# Biaxial strain in the (001) plane required for a target mean nearest-neighbour distance of TiInNi2 (Heusler)

Target: a mean nearest-neighbour distance of 2.5983 Å for TiInNi2 (Heusler), within 0.0008 Å, set by biaxial strain in the (001) plane. Runs use LDA in SIESTA. The choice of setting is restricted to -0.75, 0, +0.75 and +1.5 %.

The search begins at -0.75 %, giving 2.5894 Å. With the value too low and given that stretching a crystal usually moves its atoms apart, the next run uses +0.75 %. It gives 2.5962 Å. A linear estimate from the last two runs puts the target near +1.21 %. The closest setting available is +1.5 %, which gives 2.6001 Å. The search ends without a match. Settings +0.75 % and +1.5 % are neighbours whose results bracket 2.5983 Å, yet both fall outside the tolerance. Closest is +1.5 %, at 2.6001 Å, and a straight line between the two results meets the target near +1.15 %.